# WSe2 (P6_3/mmc): adjusting strain along [11-20] under uniaxial stress to reach a prescribed minimum direct gap

The aim is to find the strain along [11-20] under uniaxial stress at which the minimum direct gap of WSe2 (P6_3/mmc) reaches 1.415 eV, within 0.007 eV. This is determined by a series of PBE+D3(BJ) calculations in VASP. Within this study, a crystal can be evaluated at 0, +1, +2 and +3 % only.

The first run, at +2 %, gives 1.469 eV. The value is too high. Since one run alone does not indicate the direction, a further calculation is performed at 0 %. It yields 1.561 eV.

Drawing a straight line through the two most recent points, one expects the target at roughly +3.2 %. The run at +3 %, the nearest available setting, gives 1.419 eV. This agrees with the target of 1.415 eV within the tolerance, and the search ends after three runs.

The runs described above are listed below in the order in which they were carried out.

| strain (%) | minimum direct gap (eV) |
|---|---|
| 2 | 1.469 |
| 0 | 1.561 |
| 3 | 1.419 |